**Which of the crystals of space group R-3m that contain carbon has the desired Fermi velocity?**

Which of the 8 crystals of space group R-3m that contain carbon has a Fermi velocity within 0.1 ×10⁵ m/s of 7.3 ×10⁵ m/s? I calculated the candidates in turn with WC, using FLEUR. The crystal structures had been relaxed with r2SCAN before these calculations. The mean atomic mass of each candidate is already known and is listed below.

```
candidate,mean atomic mass (u)
WMoC2,75.95
TiMoC2,41.96
HfTiC2,62.59
ZrTiC2,40.78
VMoC2,42.73
TiVC2,30.71
HfTaC2,95.87
Ti2CN,30.44
```

As a guide, earlier results for crystals of space group R-3m that contain carbon suggest that a higher mean atomic mass usually goes with a higher Fermi velocity, and candidates are chosen on that basis.

The first candidate is WMoC2, with a calculated Fermi velocity of 6.2 ×10⁵ m/s. Since the result is below the target, I chose a crystal with a higher mean atomic mass, namely HfTaC2 (95.87 u), which gave 7.3 ×10⁵ m/s. This is the crystal in question, and the search ends after two runs.